Which of these 11 crystals that contain potassium has a formation energy of -1.0228 eV/atom, within 0.0800 eV/atom? I calculated the formation energy one candidate at a time with PBEsol in GPAW.

We already have the mean nearest-neighbour distance for all candidates from earlier calculations:

```
candidate   structure  mean nearest-neighbour distance (Å)
KLiGe2           Imm2                                 2.66
CsKInAgCl6   P4_2/mmc                                 2.74
Rb2KScF6         I4/m                                 2.24
KNaVF6          F-43m                                 2.02
KNaLi2Te2        Pccm                                 2.98
KLaSn2S6       P4/mmm                                 2.68
CsK2GaCl6       Fm-3m                                 2.75
KInSe2          I-42d                                 2.75
K5LiSe3         P-62m                                 2.91
K2NbSbO6        Fm-3m                                 2.15
KBO2            Fd-3m                                 1.82
```

Past results on crystals that contain potassium point one way. A larger mean nearest-neighbour distance usually comes with a higher formation energy, and that helps decide what to try. First candidate: CsK2GaCl6. Its formation energy comes out at -1.6066 eV/atom. The result is below the target, so the next candidate should have a larger mean nearest-neighbour distance. KNaLi2Te2 has 2.98 Å and comes out at -1.0153 eV/atom. So this crystal is the one, and no further candidates need checking.